The aim is to find the number of layers at which the minimum direct gap of MoTe2 (P6_3/mmc) reaches 1.51 eV, within 0.01 eV. Calculations with HSE06@PBE in GPAW 26.7.0 are used to answer this. All structures used here had first been relaxed with r2SCAN+rVV10. At settings other than 1, 2, 3 and 4 layers, no runs could be done.

We start at 2 layers, which gives 1.47 eV. This is too low, and one run does not show which way to go, so a second run is made at 4 layers. It gives 1.43 eV. The last step led away from the target. Switching to the other side at 1 layer gives 1.51 eV. The result lies close enough to 1.51 eV to count as a match, and the search stopped here.